# Finding the biaxial strain in the (001) plane at which ZrHf3O8 (I-42m) reaches a target mean nearest-neighbour distance

The aim was to find the biaxial strain in the (001) plane that brings the mean nearest-neighbour distance of ZrHf3O8 (I-42m) to 2.054 Å, within a tolerance of 0.001 Å, on the basis of PBE calculations carried out in VASP. Runs can be carried out only at -1, 0, +1 and +2 %, with no intermediate settings.

At 0 %, the initial run returns 2.064 Å. It is known that stretching a crystal usually moves its atoms apart. As the value reached so far is too high, the search moves to the side this points to, where −1 % gives 2.054 Å. This value is within the tolerance, so the search ends after two runs.